The task is to find the pressure at which Zn2GaAgO4 (P2/m) has a band gap of 0.719 eV, to within 0.006 eV. The answer is sought through LDA calculations in GPAW. The geometries were taken from an earlier relaxation with PBEsol. The available runs are limited to the settings 0, 2, 4 and 6 GPa.

Starting at 6 GPa, one obtains 0.797 eV.
At the extreme setting used first, the value was too high. This leaves only the settings on one side to be tried. The run at 4 GPa gives 0.759 eV.
A linear estimate from the last two results places the target near 1.9 GPa. The closest setting that can be used is 2 GPa, which yields 0.720 eV.
This falls within the tolerance of the target, so the search ends.

The following table gives every run, in the sequence in which it was performed.

| pressure (GPa) | band gap (eV) |
|---|---|
| 6 | 0.797 |
| 4 | 0.759 |
| 2 | 0.720 |